The question is at which strain along [0001] under uniaxial stress the transverse strain of Cd5TeS4 (R3m) reaches -0.341 %, within 0.030 %. Calculations with Stillinger-Weber in LAMMPS answer it. No runs can be made at settings other than -1.5, -0.75, +0.75 and +1.5 %.

The first run is made at -1.5 %. It gives 0.346 %. The last result was too high. It follows from physics that a crystal that is stretched in one direction usually shrinks across it. The search accordingly proceeds to -0.75 %. The run gives 0.171 %. A straight line through the last two runs reaches the target at about +1.44 %. The nearest available setting is +1.5 %. It gives -0.326 %. The condition is fulfilled. No further runs are needed.